Which of 14 crystals that contain platinum has a density of 10.05 g/cm³, within 0.20 g/cm³? The density is calculated with MACE-MPA-0 in MACE 0.3.16 for one candidate at a time. Each candidate's mean atomic mass is known beforehand and appears in the table below.

```
candidate,mean atomic mass (u)
DyPtBi (half-Heusler),188.85
CoPd4PtSi3 (Pm),84.88
ZnAlPt (half-Heusler),95.81
SrCaPt6O8 (Pm-3),89.14
Ti2Pt (antifluorite),96.94
PtSiS (P2_13),85.08
Ni3PtGe4 (Pm),82.71
LaAlPt2Si (P4/nmm),116.83
NaPtRhBi (F-43m),132.49
TiPdPt2 (P4mm),136.11
Al4CoPtIr2 (Cmmm),93.30
NiPd3Pt2Si2Ge (Pm),99.66
Au8Pt (I4/mmm),196.76
Al4Co2NiPt (P4/mmm),59.95
```

The choice is guided by earlier results for crystals that contain platinum: in these, a higher mean atomic mass mostly comes with a higher density. Calculated first, NaPtRhBi gives 11.95 g/cm³. Too high a result calls for a lower mean atomic mass, and NiPd3Pt2Si2Ge, with 99.66 u, gives 11.54 g/cm³. That is too high, so a crystal with a lower mean atomic mass comes next: Ni3PtGe4, whose mean atomic mass is 82.71 u. It gives 9.42 g/cm³. Taking a straight line through the last two results, a mean atomic mass of about 87.75 u should meet the target. This makes SrCaPt6O8, at 89.14 u, the next choice, and it gives 11.66 g/cm³. With the result above the target, CoPd4PtSi3 is chosen for its lower mean atomic mass of 84.88 u. It gives 10.02 g/cm³. Since this is within the tolerance of the target value, this crystal is the one that was looked for, found after five runs.